Using the unnamed code with PBEsol, we search for the biaxial strain in the (100) plane at which the density of Mn3O4 (I4_1/amd) equals 4.800 g/cm³ within 0.010 g/cm³. Calculations can only be run at the following settings: -1, 0, +1 and +2 %.

A first run at 0 % yields 4.903 g/cm³.

Our value is too high. It is known that stretching a crystal usually lowers its density, so the search continues with +2 %. This gives 4.775 g/cm³.

Since the target falls between the values obtained at 0 % and +2 %, we try +1 %, which lies between them, and obtain 4.839 g/cm³.

The target of 4.800 g/cm³ lies between the results for +1 % and +2 %, which are neighbouring settings, but neither result falls within the tolerance. The closer of the two is +2 %, with 4.775 g/cm³. A straight line between the two results would reach the target at about +1.6 %.